## Finding the share of Ge replaced by Sn that gives SiGe3 (P-4m2) a chosen density

We seek the share of Ge replaced by Sn at which SiGe3 (P-4m2) has a density of 4.911 g/cm³, to within 0.020 g/cm³, and we use PET-OMat-S in UPET to find it. The setting must come from the list 0, 33.3, 50, 83.3 and 100 %, as these are the only values at which a run is possible.

We start the search at 50 %, which gives 4.782 g/cm³.

Too low a value and only one run leave the direction open. A second calculation at 100 % returns 4.955 g/cm³.

A straight line through the last two runs reaches the target at about 87 %. The nearest available setting is 83.3 %, and it gives 4.908 g/cm³.

With this value inside the tolerance, the search stops. It takes three runs in all.